# Which of the crystals of two elements reaches a target maximum zone-centre phonon frequency without LO shift

To identify which of 12 crystals of two elements has a maximum zone-centre phonon frequency without LO shift of 315 cm⁻¹ within 4 cm⁻¹, we calculate the candidates one at a time with EAM in LAMMPS. The table below lists the mean atomic mass of each candidate, which is known beforehand.

```
candidate	structure	mean atomic mass (u)
FeAu3	Cu3Au type	161.7
FeCo7	Cmm2	58.5
FeNi	CsCl type	57.3
Co3Au5	P4mm	145.2
Ti2W5	Fmmm	145.0
WMo6	R-3	108.5
NiCu7	C2/m	62.9
Ta3Ni	Cu3Au type	150.4
W4Mo	R-3m	166.3
CoPt	Imm2	127.0
AgAu4	C2/m	179.2
AlPd7	Fm-3m	96.5
```

Earlier results for crystals of two elements show that those with a higher mean atomic mass mostly have a lower maximum zone-centre phonon frequency without LO shift, and this trend guides the choice among the candidates. The first candidate, AlPd7, gives 289 cm⁻¹. The value falls short of the target, and we choose FeCo7, whose mean atomic mass is lower at 58.5 u. It gives 317 cm⁻¹. The result identifies this crystal as the one sought.